This section shows how to search a set of 11 crystals that contain aluminium for a Young's modulus of 311.13 GPa, within 9.00 GPa. The Young's modulus of each candidate is calculated in turn with PBEsol in the unnamed plane-wave code.

The table below lists the formation energy of each candidate, as known from earlier calculations.

```
candidate    structure  formation energy (eV/atom)
Ta2Al3Ni      P6_3/mmc                      -0.474
Sc4Al3Ru         Im-3m                      -0.503
Sc2AlIn2N5        C2/m                      -0.932
Al2GaIn2As5        R3m                      -0.290
Al2PtIr         P4/mmm                      -0.936
AlGaIn4As6        P3m1                      -0.224
AlGaInSb3         P3m1                      -0.087
Y2ScAlN4           R3m                      -1.622
NbAl10W           P312                      -0.194
Ta6Al7            R-3m                      -0.239
Al5Fe3          P4/mmm                      -0.371
```

It helps to know a trend seen in earlier results for crystals that contain aluminium: a higher formation energy usually comes with a lower Young's modulus. We rely on this trend when picking candidates.

The first candidate is Al5Fe3, with a calculated Young's modulus of 265.50 GPa. The result lies below the target. We therefore turn to Ta2Al3Ni, which has a lower formation energy of -0.474 eV/atom, and obtain 305.09 GPa. Since the value lies within the tolerance, this is the crystal we set out to find. In total the search required two runs.